# Search among crystals that contain aluminium for a given elastic constant C33

One candidate at a time, the elastic constant C33 of 12 crystals that contain aluminium is calculated with SevenNet-l3i5 in SevenNet 0.13.0 until one lies within 8.00 GPa of 102.52 GPa. From earlier calculations, the formation energies of the candidates are as follows.

| candidate | structure | formation energy (eV/atom) |
|---|---|---|
| Al4CoNiAg2 | I4mm | -0.251 |
| Ta2Al3Ir | P6_3/mmc | -0.605 |
| Al4Co2RhRu | I4/mmm | -0.772 |
| LuAl3O6 | R3 | -3.118 |
| Al2Cu3Ag3 | R-3m | -0.050 |
| Al4Co2NiPt | P4/mmm | -0.744 |
| Al2NiCu2 | R3m | -0.165 |
| TaAl2Ni | I4/mmm | -0.204 |
| Sc2TiAlO6 | P4/mmm | -2.743 |
| Al4GaSb3P2 | R3m | -0.287 |
| AlInTe2 | R-3m | -0.304 |
| AlNO4 | P3_221 | -1.002 |

In earlier results for crystals that contain aluminium, the elastic constant C33 is mostly lower where the formation energy is higher. This is used to choose the next candidate.

A first calculation, for LuAl3O6, yields an elastic constant C33 of 303.70 GPa. With the result too high, AlNO4 is chosen for its higher formation energy of -1.002 eV/atom. It yields 161.39 GPa. According to a straight line through the last two points, a formation energy of about -0.127 eV/atom should meet the target. The closest remaining choice, Al2NiCu2 at -0.165 eV/atom, gives 228.85 GPa. This does not follow the rule of thumb: Al2NiCu2 lies further from the target than before, so more than the formation energy is involved. The search continues. Since the result is above the target, the next candidate has a higher formation energy. The choice is Al2Cu3Ag3 (-0.050 eV/atom), which gives 110.31 GPa. This crystal is the one the search was looking for, found after four runs.